For CoNi5Ir2Si8 (Pm), we look for the pressure that gives a lattice parameter a of 5.2421 Å, accepting a deviation of 0.0020 Å. The runs are done with VASP 6.6.1 at the PBE level. Keep in mind that calculations are possible at 0, 1.5, 3 and 6 GPa and at no other settings.

At 0 GPa, the first calculation gives 5.2602 Å.

Known from physics: pressure usually shortens the lattice parameters. With the current value too high, the search moves to 3 GPa and obtains 5.2417 Å.

Since this value is within the tolerance, we stop here, after two runs.

An interpolation between the runs places the exact value of 5.2421 Å at about 2.94 GPa.